### The in-plane stress of Fe5Co3 (Im-3m) as a function of biaxial strain in the (111) plane

For Fe5Co3 (Im-3m), we need the biaxial strain in the (111) plane at which its in-plane stress comes to 10.6 GPa within 1.0 GPa. We find it with EAM runs in LAMMPS. We can run at -3, -1.5, +1.5 and +3 % only.

At +1.5 %, the first result is 5.6 GPa.

So far the result is too low. Given that more stretching needs more tensile stress, +3 % is the natural next step, and it gives 10.5 GPa. That is close enough to the target of 10.6 GPa, and the search stops here.